Sought is a crystal among 13 films with (10-10) faces whose maximum atomic spin moment lies within 0.10 μB of 0.89 μB. Calculations use PBE in Quantum ESPRESSO 7.5, one candidate after another.

Known densities of states near the Fermi level of the candidates, from earlier calculations, are listed below.

| candidate | crystal structure | film | DOS within 0.2 eV of the Fermi level (states/eV per atom) |
|---|---|---|---|
| Ni3Au(10-10) | – | 9 Å, Au at the surface | 1.6 |
| TiCrSe2(10-10) | P-3m1 | 12.7 Å | 0.5 |
| CoIr(10-10) | NiAs type | 9.2 Å | 1.5 |
| NiPd(10-10) | P-3m1 | 9.3 Å | 1.7 |
| Co2Pd(10-10) | CdI2 type | 6.8 Å | 1.1 |
| Mn3Zn3Te4Se2(10-10) | – | 11 Å, Se at the surface | 0.3 |
| Ti3CoO2(10-10) | – | 10 Å, Co at the surface | 0.4 |
| Nb3Mn3Bi2As4(10-10) | – | 9 Å, Bi at the surface | 0.8 |
| Ta3V2N5(10-10) | – | 8 Å, V at the surface | 0.4 |
| MnZnTe2(10-10) | – | 11 Å, Te at the surface | 0.4 |
| Ni2Pd(10-10) | CdI2 type | 4.6 Å | 1.9 |
| AlCo(10-10) | R-3m | 5.5 Å | 0.9 |
| MnFeTe2(10-10) | P-3m1 | 3.6 Å | 1.0 |

Earlier results for films with (10-10) faces show that those with a higher density of states near the Fermi level mostly have a smaller maximum atomic spin moment. This guides the choice of the next candidate. The search begins with Ti3CoO2(10-10), which gives 1.07 μB. Since the value is too high, the search moves to a higher density of states near the Fermi level. The choice is TiCrSe2(10-10) (0.5 states/eV per atom), which gives 3.40 μB. The rule of thumb fails for TiCrSe2(10-10), whose result moved away from the target. Since density of states near the Fermi level does not settle it alone, the search goes on. To bring the value down, CoIr(10-10) is taken next, since its density of states near the Fermi level is higher (1.5 states/eV per atom). The result is 1.92 μB. To bring the value down, Ni2Pd(10-10) is taken next, since its density of states near the Fermi level is higher (1.9 states/eV per atom). The result is 0.91 μB. This is the crystal that was looked for, so the search ends here.